### Finding the biaxial strain in the (0001) plane that gives AlInAs2 (R3m) the mean nearest-neighbour distance I want

To find the biaxial strain in the (0001) plane at which AlInAs2 (R3m) has a mean nearest-neighbour distance of 2.524 Å (within 0.001 Å), I ran a series of TPSS calculations with VASP. Only -1, 0, +1 and +2 % are available as settings for the runs.

At -1 %, the first result is 2.507 Å. At this point the result is too low. We know that stretching a crystal usually moves its atoms apart, so the search moves to 0 %, and that run gives 2.515 Å. A straight line through the last two runs reaches the target at about +1.1 %. The nearest available setting is +1 %, which gives 2.524 Å. That meets the target within the tolerance, so we can stop here.